The aim is to identify, among 10 crystals of space group Pm-3m that contain oxygen, a crystal whose transverse speed of sound is 4.4 km/s within 0.1 km/s. Calculations with SevenNet-0 in SevenNet 0.13.0 are performed on one candidate at a time.

Previous calculations have established the mean nearest-neighbour distance of each candidate, and these values are summarized in the table.

```
candidate  mean nearest-neighbour distance (Å)
Ca3SnO                                   2.622
Sr3InO                                   2.822
Sr3PbO4                                  2.613
Ba3SiO                                   2.957
Na3AuO                                   2.512
Mg3ZnO4                                  2.139
Ba3GeO                                   2.963
Ca3GeO                                   2.566
Ca3InO                                   2.636
Ba3InO                                   3.002
```

The choice of candidates rests on earlier findings for crystals of space group Pm-3m that contain oxygen, according to which their mean nearest-neighbour distances and transverse speeds of sound mostly vary in opposite directions. The initial candidate, Ba3SiO, gives a value of 1.8 km/s. Since the value falls short of the target, the search turns to a crystal with a smaller mean nearest-neighbour distance, namely Mg3ZnO4 (2.139 Å). The result is 4.4 km/s. Accordingly, this is the crystal sought, and no further candidates need to be examined.